We looked for the biaxial strain in the (010) plane that brings the strain normal to the plane of Fe2Ni3Pd2Ru (Pmm2) to 1.52 %, with a tolerance of 0.20 %, using PBE in VASP 6.6.1. Only the settings -1.5, -0.75, +0.75 and +1.5 % were possible for the runs.

The first run, at +0.75 %, gives -0.80 %. So far the value is too low. We know that a crystal that is stretched in a plane usually gets thinner across it, so the next step was -0.75 %, which gave 0.80 %. A linear estimate based on the last two runs gives about -1.43 %. We ran -1.5 %, as close to that as possible, and obtained 1.60 %. This meets the target of 1.52 % within the tolerance, which ends the search.